**Search for the pressure at which SrCaZr2O6 (Imm2) reaches a target density**

This section describes a search for the pressure that brings the density of SrCaZr2O6 (Imm2) to 4.98 g/cm³, with a tolerance of 0.03 g/cm³. All runs use SevenNet-0+D3(BJ) in SevenNet 0.13.0. Runs are possible at the following settings only: 0, 5, 10, 15 and 20 GPa.

The first run is made at 0 GPa and gives 4.92 g/cm³. Because pressure raises the density and the current value is too low, 10 GPa is chosen for the next run. It yields 5.22 g/cm³. The target lies between the results at 0 GPa and 10 GPa, so the next run is made at 5 GPa, between these two settings. It gives 5.08 g/cm³. A setting within the tolerance is not found. The results for the adjacent settings 0 GPa and 5 GPa lie on either side of the target of 4.98 g/cm³, each outside the tolerance. Of the two, 0 GPa is closer, at 4.92 g/cm³. The target is estimated to be reached at about 1.9 GPa by a straight line between them.